Looking among crystals of space group P-43m for one with a given band gap

The search covers 14 crystals of space group P-43m, looking for a band gap of 2.27 eV within 0.09 eV, and each candidate is calculated individually with PBEsol in Quantum ESPRESSO 7.5. The candidates and their formation energies, as obtained in earlier calculations, are as follows:

| candidate | formation energy (eV/atom) |
|---|---|
| GaIn3As4 | -0.21 |
| VCu3Te4 | -0.17 |
| Ga4PN3 | -0.36 |
| Rb4WS4 | -0.78 |
| MgZn3O4 | -1.77 |
| Li2Zn3Te4 | -0.57 |
| VCu3Se4 | -0.46 |
| ZnCd3Te4 | -0.37 |
| Sc4NiPd3Sb4 | -1.03 |
| VCu3S4 | -0.64 |
| Ga3AlN4 | -0.82 |
| Nb4Fe4Sb3As | -0.42 |
| Na3LiI4 | -1.34 |
| InB3Sb4 | 0.52 |

The choice of candidates is guided by earlier results for crystals of space group P-43m, in which a higher formation energy has mostly gone together with a smaller band gap.

1. Na3LiI4 was calculated first and gives a band gap of 3.79 eV.
2. Being too high, this calls for a candidate with a formation energy that is higher. Li2Zn3Te4, at -0.57 eV/atom, gives 1.39 eV.
3. A linear estimate from the last two results points to a formation energy of roughly -0.85 eV/atom. The nearest remaining crystal is Ga3AlN4 (-0.82 eV/atom), and its result is 2.29 eV.

That matches the target of 2.27 eV, and the search ends after three runs.